This search looks for a crystal with a band gap of 2.14 eV, within 0.10 eV, among 13 crystals of space group P2_1/c. The band gap is calculated with r2SCAN+D3(BJ)-ATM in the unnamed code, one candidate at a time.

The following table lists the volume per atom of each candidate. These values come from earlier calculations.

\begin{tabular}{lr}
\hline
candidate & volume per atom (Å³) \\
\hline
TiO2 & 9.60 \\
H4C5 & 9.31 \\
H3C8NOF2 & 10.11 \\
C5Cl4 & 18.26 \\
NbCl5 & 29.56 \\
ZnH10C10N2F4 & 9.48 \\
H2SeC4N & 12.44 \\
C5Br4 & 21.55 \\
TaNO & 10.62 \\
SiGeO4 & 8.48 \\
ZnH10C10Br4N2 & 13.64 \\
SrSnS2 & 26.09 \\
ZrO2 & 11.72 \\
\hline
\end{tabular}

Earlier results cover crystals of space group P2_1/c. They show that a larger volume per atom mostly comes with a smaller band gap. The workflow uses this to pick candidates.

TaNO is calculated first. It gives 2.34 eV. Since the value is too high, the next crystal needs a larger volume per atom. H2SeC4N has a volume per atom of 12.44 Å³. Its calculated value is 2.97 eV. H2SeC4N breaks the expected tendency. Its result is further from the target than before. The volume per atom is therefore not the only factor. Since the value is too high, the next crystal needs a larger volume per atom. C5Cl4 has a volume per atom of 18.26 Å³. Its calculated value is 2.33 eV. A linear estimate from the last two results points to a volume per atom of about 19.99 Å³. The closest remaining candidate is C5Br4, with 21.55 Å³. Its result is 2.09 eV. This crystal meets the tolerance. The search among candidates is complete.